Which of 11 chlorine-doped crystals has a change in volume per atom of 2.237 %, within 0.200 %? Change in volume per atom is calculated one candidate at a time with r2SCAN in VASP.

Each candidate already has a calculated distance to the site's neighbours, listed below.

| candidate | crystal structure | defect | mean distance to neighbours (Å) |
|---|---|---|---|
| In2PTe | R-3m | Cl-doped, cell of 28 atoms | 3.0590 |
| HgTe | zinc blende | Cl-doped, cell of 32 atoms | 3.0208 |
| MgZnO2 | C2/m | Cl-doped, cell of 36 atoms | 2.3718 |
| Mg4HgS5 | R3m | Cl-doped, cell of 30 atoms | 2.7998 |
| LiNbO2 | P6_3/mmc | Cl-doped, cell of 32 atoms | 2.3470 |
| CdTe | P3_121 | Cl-doped, cell of 24 atoms | 2.9171 |
| In2TeSe | R-3m | Cl-doped, cell of 28 atoms | 3.1098 |
| MgZn5O6 | C222 | Cl-doped, cell of 24 atoms | 2.3765 |
| GaAgSe2 | I-42d | Cl-doped, cell of 32 atoms | 2.7449 |
| Zn2SeS | R3m | Cl-doped, cell of 32 atoms | 2.5726 |
| ZnCd3Se2S2 | P3m1 | Cl-doped, cell of 32 atoms | 2.7646 |

Earlier results for chlorine-doped crystals show that those with a larger distance to the site's neighbours mostly have a smaller change in volume per atom. This guides the choice.

First candidate: Cl-doped MgZnO2, change in volume per atom 5.823 %. The result is too high, so Cl-doped CdTe follows, its distance to the site's neighbours larger at 2.9171 Å. Result -0.210 %. Linear estimate from the last two results: distance to the site's neighbours about 2.6959 Å. Closest remaining is Cl-doped GaAgSe2, at 2.7449 Å, giving 1.523 %. That is too low, so the next candidate has a smaller distance to the site's neighbours: Cl-doped Zn2SeS, with 2.5726 Å. It gives 2.322 %. This is the crystal sought, found after four runs.